My aim was a crystal with a density of states near the Fermi level of 0.63 states/eV per atom, within 0.01 states/eV per atom, chosen from 10 crystals of space group I4/mmm that contain nitrogen. I calculated each candidate's density of states near the Fermi level in turn with PBEsol in the unnamed code.

For each candidate, the mean nearest-neighbour distance is known from earlier calculations. Here are the values.

| candidate | mean nearest-neighbour distance (Å) |
|---|---|
| CsN2 | 1.7788 |
| Hf4CN2 | 2.2269 |
| HfNb2N3 | 2.1735 |
| TaNb4N5 | 2.1670 |
| Hf4TiN5 | 2.1883 |
| Zr2TiN3 | 2.1711 |
| HfTi2N3 | 2.0872 |
| Hf2TiMoN4 | 2.1650 |
| RbN2 | 1.7215 |
| Th2SbN2 | 2.5760 |

In earlier results for crystals of space group I4/mmm that contain nitrogen, a larger mean nearest-neighbour distance is mostly paired with a lower density of states near the Fermi level. I used that pattern to decide which candidate to try.

First up is TaNb4N5, with a density of states near the Fermi level of 0.47 states/eV per atom.

Since the value is too low, I chose CsN2, with a mean nearest-neighbour distance of 1.7788 Å, which is smaller. The result is 0.62 states/eV per atom.

That meets the target of 0.63 states/eV per atom, so this crystal is the one.